Which of 14 crystals that contain indium has a minimum direct gap of 3.425 eV, within 0.060 eV? To answer this, we run RPBE+D3 calculations in VASP, one candidate at a time.

We already know the mean atomic mass of all candidates, as the following table shows.

| candidate | structure | mean atomic mass (u) |
|---|---|---|
| AlInP2 | Pmn2_1 | 51 |
| InB3N4 | P-43m | 25 |
| In2O3 | R3m | 56 |
| InAlSb2 | P-4m2 | 96 |
| AlInAs2 | Pmn2_1 | 73 |
| InBP2 | P-4m2 | 47 |
| In2O3 | R-3 | 56 |
| In2SeS | Pmn2_1 | 85 |
| AlGaIn2S6 | P-6m2 | 52 |
| InAlSb2 | Pmn2_1 | 96 |
| AlGaIn2O6 | P-6m2 | 42 |
| InAlN2 | Pmn2_1 | 42 |
| InAlSb2 | R3m | 96 |
| In2O3 | R-3c | 56 |

For crystals that contain indium, earlier results link a higher mean atomic mass to a smaller minimum direct gap in most cases, and this guides the choice.

We start with AlInP2, whose minimum direct gap comes out at 1.554 eV.

With the result below the target, we turn to a lower mean atomic mass. The candidate InB3N4 has a mean atomic mass of 25 u and gives 3.437 eV.

The result for InB3N4, 3.437 eV, meets the target, and we stop after two runs.